Screening the transverse speed of sound of crystals of space group Pmmm

The question is which of 15 crystals of space group Pmmm has a transverse speed of sound of 3.457 km/s, within 0.100 km/s. The transverse speed of sound is calculated with PET-MAD-S 1.6 in UPET, one candidate at a time.

Values of the mean nearest-neighbour distance, known from earlier calculations, are given for each candidate in the table below.

```
candidate   mean nearest-neighbour distance (Å)
HfWO4                                     2.020
CdHg2SnSe4                                2.869
Ti4CN3                                    2.119
CsPbICl2                                  3.136
Ta3MoC4                                   2.205
ZrTi3Si4                                  2.632
Zr3GeO8                                   2.019
Li2Al3Ag3                                 2.679
NbVSi2                                    2.538
CdHg2SnS4                                 2.756
CdHg2SnTe4                                3.059
VWSi2                                     2.518
Ru3WO8                                    1.950
CsCdIF2                                   2.624
TiVSi2                                    2.558
```

For crystals of space group Pmmm, earlier results link a larger mean nearest-neighbour distance with a lower transverse speed of sound in most cases, which indicates where to look next.

First, CsCdIF2 is calculated, giving a transverse speed of sound of 1.655 km/s.

The next candidate, HfWO4, has a smaller mean nearest-neighbour distance of 2.020 Å, chosen because the last result was too low. Its result is 2.951 km/s.

The value is too low, which points to a smaller mean nearest-neighbour distance. The next candidate, Ru3WO8 at 1.950 Å, gives 3.446 km/s.

This is the crystal that matches 3.457 km/s, found after three runs.